## Searching crystals of space group P4/mmm for a crystal with a wanted Debye temperature

Which of 8 crystals of space group P4/mmm has a Debye temperature of 206.9 K, within 10.0 K? We calculate the Debye temperature one candidate at a time with PET-MAD-S 1.6 in UPET 0.3.1.

For all candidates, the mean atomic mass is known in advance:

| candidate | mean atomic mass (u) |
|---|---|
| Pt5Rh | 179.7 |
| AgPd | 107.1 |
| Li4Ag2BiSb | 71.8 |
| LaYP2 | 72.4 |
| TiAl | 37.4 |
| HfMoC2 | 74.6 |
| ZrAl | 59.1 |
| HfAl | 102.7 |

Among crystals of space group P4/mmm, a higher mean atomic mass has mostly gone with a lower Debye temperature in earlier results. We use this to pick candidates.

TiAl comes first, and its Debye temperature is 561.2 K. To bring the value down, the search moves to a higher mean atomic mass and takes Pt5Rh (179.7 u), which gives 211.9 K. With this result the crystal meets the target of 206.9 K, and we stop after two runs.